### Biaxial strain in the (001) plane as a control on the band gap of Ba2HfTiO6 (P4/mmm)

Calculations with PBEsol in GPAW 26.7.0 serve to locate the biaxial strain in the (001) plane at which Ba2HfTiO6 (P4/mmm) reaches a band gap of 1.654 eV, within 0.008 eV. Runs are possible at 0, +1.2, +2.4 and +3.6 % only, so the answer has to be one of these settings.

At 0 %, the first run yields 1.825 eV. With the first setting already at the limit of the range and its result too high, every remaining candidate lies on one side. Next in line is +2.4 %, with a result of 1.711 eV. The last two runs, joined by a straight line, point to about +3.6 %. The run is made at +3.6 %, the nearest available setting, with a result of 1.659 eV. That result lies close enough to 1.654 eV, so no further run is needed.